Using r2SCAN in VASP, we calculate the band gap of 12 crystals that contain lead, one at a time, until we find one at 1.746 eV within 0.100 eV.

The table below lists the mean atomic mass of each candidate, which is already known.

| candidate | mean atomic mass (u) |
|---|---|
| BaSrPb2O6 (Imm2) | 73.53 |
| LaCoPb2 (Cmcm) | 153.06 |
| Hg5PbSe3S3 (Cm) | 128.60 |
| SiGe2Pb (R3m) | 95.14 |
| HfSiGePbO8 (P-1) | 51.20 |
| SrTi3Pb2O9 (Amm2) | 52.64 |
| MgSn2PbTe4 (Imma) | 122.42 |
| CuPb3Te2Se2 (Pm) | 137.29 |
| ZnSnPbSe4 (I-4) | 101.02 |
| NbAlPb2O6 (Pmm2) | 63.03 |
| ZrHfSnPb3O9 (Pm) | 76.93 |
| ZnPbS2 (P-4m2) | 84.17 |

Among crystals that contain lead, a higher mean atomic mass usually goes with a smaller band gap, according to earlier results. This helps us decide which candidate to try next. Starting with MgSn2PbTe4, we find a band gap of 0.000 eV. We are too low, which points to a crystal with a lower mean atomic mass. With 73.53 u, BaSrPb2O6 fits, and it gives 0.480 eV. That is too low, so next we take a crystal with a lower mean atomic mass: HfSiGePbO8, whose mean atomic mass is 51.20 u. It gives 1.761 eV. This crystal matches the target of 1.746 eV, so the search ends after three runs.